**The pressure at which InBSb2 (R3m) reaches a given mean nearest-neighbour distance**

Question: at which pressure does the mean nearest-neighbour distance of InBSb2 (R3m) reach 2.384 Å, within 0.002 Å? Calculations with PET-OMAD-S in UPET 0.3.1 answer it. Only the following settings are available: 0, 1.5, 3 and 4.5 GPa.

The search begins at 0 GPa, with a result of 2.421 Å. Because pressure usually brings the atoms closer together and the current value is too high, the next setting to try is 1.5 GPa. This yields 2.406 Å. From the last two runs, a straight line puts the target at about 3.7 GPa. At 3 GPa the value is 2.393 Å. A straight line through the last two runs reaches the target at about 4.0 GPa. The nearest available setting is 4.5 GPa. It gives 2.384 Å. This lies within the tolerance. The search ends.